Biaxial strain in the (001) plane needed to reach a target in-plane stress in Si5GeN8 (Pm)

Using r2SCAN in VASP 6.6.1, we determine at which biaxial strain in the (001) plane the in-plane stress of Si5GeN8 (Pm) comes to −6.7 GPa, within 1.0 GPa. For this question, results exist at -3, -1.5, +1.5 and +3 % only.

At +1.5 %, the starting point, the result is 6.8 GPa.

The value so far is too high. Since more stretching needs more tensile stress, the next setting to try is −1.5 %, which gives −7.4 GPa.

The value is within the tolerance, which completes the search after two runs.